For Ge (diamond), the biaxial strain in the plane normal to [001] was sought at which the energy above the undeformed crystal equals 8.0 meV/atom to within 0.9 meV/atom, using the unnamed code with r2SCAN. No settings other than -3, -2.5, -2, -1.5, -1 and −0.5 % are accessible in the calculations.

The first run, at −0.5 %, gave 0.5 meV/atom. Because the energy rises as the crystal is deformed further, a result that is too low indicates on which side the next setting lies. −1 % was therefore run, giving 2.1 meV/atom.

Since the target was approached but not reached, the setting was taken further to −1.5 %, where 4.7 meV/atom was obtained. This moved towards the target without reaching it. Continuing in the same direction, −2 % gave 8.4 meV/atom. The target of 8.0 meV/atom is thereby met within the tolerance, and the search was stopped.